Among 14 sheets that contain germanium, the aim is to find one with a band gap of 0.609 eV, within 0.070 eV, by calculating the band gap with PBE in GPAW 26.7.0 for one candidate after another. Listed below is the mean nearest-neighbour distance of each candidate, taken from earlier calculations.

| candidate | mean nearest-neighbour distance (Å) |
|---|---|
| GeSn2S6 | 2.4826 |
| Ge4TeSe2S | 2.5315 |
| GeSiC2 | 1.8108 |
| GeSn4Pb3Se8 | 2.7344 |
| In2GeTe2S2 | 2.7452 |
| ZnGeO2 | 2.0246 |
| GeSn3TeSe2S | 2.6700 |
| Ge2Sn2TeSe3S4 | 2.5651 |
| Cd3GeTeSe2S | 2.7223 |
| ZrGeBi2Br2 | 2.8402 |
| GeSn2Te6 | 2.8701 |
| Ge8Te5Se3 | 2.6403 |
| Si4Ge2As3P3 | 2.3470 |
| TlGeTe | 2.7359 |

For sheets that contain germanium, earlier results indicate that the band gap is mostly smaller where the mean nearest-neighbour distance is larger. The search uses this as a guide.

For Ge2Sn2TeSe3S4, the first candidate, the result is 0.000 eV. Too low a result calls for a smaller mean nearest-neighbour distance, and Si4Ge2As3P3, with 2.3470 Å, gives 1.683 eV. By a linear estimate from the last two results, the target corresponds to a mean nearest-neighbour distance of about 2.4862 Å. The closest remaining candidate, GeSn2S6 at 2.4826 Å, gives 1.287 eV. Too high a result calls for a larger mean nearest-neighbour distance, and Ge4TeSe2S, with 2.5315 Å, gives 1.111 eV. No crystal was found. According to the guiding rule and the values computed so far, the wanted structure should have a mean nearest-neighbour distance between 2.5315 Å and 2.5651 Å, but no untried candidate has a value in that range. The closest result was the 1.111 eV obtained for Ge4TeSe2S.